We have been determining, by calculation with PBEsol in Quantum ESPRESSO 7.5, which biaxial strain in the (0001) plane gives InAg (R-3m) a volume per atom of 20.70 Å³ to within 0.04 Å³. The calculations could only be carried out at 0, +1, +2 and +3 %, so the answer has to be read from these settings.

We began at 0 % and obtained 19.99 Å³.

The value obtained so far was too low, and since stretching a crystal usually gives it more volume, the search moved to +2 %, which gave 20.46 Å³.

Drawing a straight line through the two most recent results puts the target near +3.0 %. We therefore chose +3 %, which is as close as the settings allow, and found 20.69 Å³.

Since this is within the tolerance, the search was complete.

The table below lists all runs described so far, in the order in which they were made.

\begin{tabular}{lr}
\hline
strain (\%) & volume per atom (Å³) \\
\hline
0 & 19.99 \\
2 & 20.46 \\
3 & 20.69 \\
\hline
\end{tabular}